Looking among crystals that contain indium for a given electronic permittivity

The target is an electronic permittivity of 4.8, within 0.2, and the candidates are 9 crystals that contain indium. Calculations with r2SCAN in the unnamed code are run for one of them at a time. From earlier calculations we already know the minimum direct gap of every candidate. They are collected here.

| candidate | structure | minimum direct gap (eV) |
|---|---|---|
| InS | Pnnm | 2.118 |
| YSc3InN5 | R3m | 1.712 |
| In2O3 | R-3c | 1.836 |
| Sc3AlIn2N6 | P31m | 2.302 |
| Al11InO17 | P6_3/mmc | 4.110 |
| Li2In2SeS3 | C2 | 2.499 |
| Y2Sc2Ga2InN7 | Imm2 | 1.603 |
| La2AlInO6 | R-3 | 5.044 |
| YIn2N3 | P-3m1 | 1.387 |

In earlier results for crystals that contain indium, the minimum direct gap and the electronic permittivity mostly move in opposite directions: a larger minimum direct gap tends to come with a lower electronic permittivity. This informs which candidate we take.

First we calculate InS and obtain 7.8. The result exceeds the target. Next comes La2AlInO6, with a larger minimum direct gap of 5.044 eV, and it gives 4.4. That is too low, so we turn to a crystal with a smaller minimum direct gap: Al11InO17, whose minimum direct gap is 4.110 eV. It gives 3.1. The result for Al11InO17 moved away from the target, against the rule of thumb, so the minimum direct gap is not all that counts. We continue with the search. Since the value is too low, we pick a candidate with a smaller minimum direct gap. That is Li2In2SeS3, at 2.499 eV, which yields 4.8. So this is the crystal in question, and no further candidates need to be checked.